Goal: a mean nearest-neighbour distance of 2.792 Å for MgTe (wurtzite), within 0.001 Å, by varying the biaxial strain in the (10-10) plane. All runs use PBEsol in VASP. Only the settings 0, +1.5, +3 and +4.5 % are available for runs.

Run 1 at 0 %: 2.788 Å. It is known that stretching a crystal usually moves its atoms apart. As the value so far is too low, +3 % is chosen next and yields 2.797 Å. The linear estimate from the last two runs is about +1.3 %. The next run uses the nearest available setting, +1.5 %, and gives 2.792 Å. The result lies within the tolerance of the target, and the search stops after three runs.